## Search among arsenic-doped crystals for a specified substitution energy

This entry records the search for a crystal, among 10 arsenic-doped crystals, with a substitution energy of 3.04 eV, within 0.20 eV. The substitution energy is calculated with HSE06 in the unnamed code, one candidate at a time.

The table below shows the change in volume per atom of each candidate, as obtained in earlier calculations.

| candidate | crystal structure | defect | change in volume (%) |
|---|---|---|---|
| BaAl2Se2S2 | Cccm | As-doped, cell of 28 atoms | 0.82 |
| ZnCN2 | I-42d | As-doped, cell of 32 atoms | 5.13 |
| LaAlO3 | R-3c | As-doped, cell of 40 atoms | 3.58 |
| CdO | rock salt | As-doped, cell of 32 atoms | 4.57 |
| Ru | hcp | As-doped, cell of 36 atoms | 0.31 |
| Y5Si3 | P6_3/mcm | As-doped, cell of 32 atoms | −0.30 |
| Sc3GeN2 | P6_3/mmc | As-doped, cell of 36 atoms | 3.94 |
| Ir | fcc | As-doped, cell of 36 atoms | 0.25 |
| ScInSe2 | R3m | As-doped, cell of 52 atoms | 0.09 |
| NbN | WC type | As-doped, cell of 36 atoms | 0.28 |

Among arsenic-doped crystals, earlier results indicate that a larger change in volume per atom mostly goes with a higher substitution energy. The choice of candidates follows this trend. For the first candidate, As-doped Ir, the calculation yields 1.08 eV. Too low. The search turns to As-doped Ru, whose change in volume per atom of 0.31 % is larger, and finds 0.49 eV. The calculation for As-doped Ru does not follow the rule of thumb, as the result moves away from the target. Other factors besides the change in volume per atom therefore play a part, and further candidates are examined. With the value too low, As-doped LaAlO3 is chosen next for its larger change in volume per atom of 3.58 %. The calculation returns 7.92 eV. From the last two results, a linear estimate suggests a change in volume per atom of about 1.43 %. The nearest candidate still available is As-doped BaAl2Se2S2, with a change in volume per atom of 0.82 %. It returns 2.89 eV. The result is within the tolerance, and the search ends with this crystal.